This search asks which share of Te replaced by S gives BeTe (zinc blende) a density of 3.4 g/cm³, to within 0.1 g/cm³. Each step is a PBEsol calculation in VASP 6.6.1. Each candidate setting must come from this list: 0, 25, 50, 75 and 100 %.

A first calculation at 50 % yields 4.1 g/cm³. That is too high, and one run does not show which way to go, so we try 75 %. It gives 3.4 g/cm³. That is within the tolerance, so the search stops here.